Which of 12 crystals that contain arsenic has a shear modulus of 36.4 GPa, within 1.0 GPa? The shear modulus is calculated with MACE-MPA-0+D3(BJ) in MACE 0.3.16, one candidate at a time. Earlier calculations give the formation energy of each candidate, as listed in the table below.

\begin{tabular}{lrr}
\hline
candidate & structure & formation energy (eV/atom) \\
\hline
Al5GaAs4P2 & Cm & -0.455 \\
Bi4AsTe4Cl & C2/m & -0.276 \\
Al7Sb3As4 & R3m & -0.246 \\
ZnSnAsP & Cc & -0.162 \\
Al2GaAs2P & Cm & -0.437 \\
In5Sb2AsP2 & R3m & -0.083 \\
As4Te4SeS & P2/m & -0.056 \\
AgBiAsI & R3m & -0.167 \\
Ga6AsP5 & Cm & -0.399 \\
AlGa2As3 & P3m1 & -0.356 \\
Ge3As2P & C2/m & -0.024 \\
AlGa5As6 & Cm & -0.338 \\
\hline
\end{tabular}

The choice is guided by earlier results for crystals that contain arsenic, in which a higher formation energy mostly comes with a lower shear modulus. For the first candidate, Bi4AsTe4Cl, the calculation gives 15.0 GPa. This is too low, so the next candidate should have a lower formation energy: Al5GaAs4P2, with -0.455 eV/atom. It gives 38.2 GPa. From a straight line through the two latest results, we expect the target near a formation energy of -0.441 eV/atom. The nearest remaining candidate is Al2GaAs2P, with -0.437 eV/atom, which gives 38.8 GPa. This runs against the rule of thumb: Al2GaAs2P takes us further from the target. Other factors besides the formation energy play a part, so the search goes on. Since the value is too high, we choose AlGa2As3, whose formation energy is higher, at -0.356 eV/atom. Its result is 36.4 GPa. This meets the target: AlGa2As3 gives 36.4 GPa, close enough to 36.4 GPa.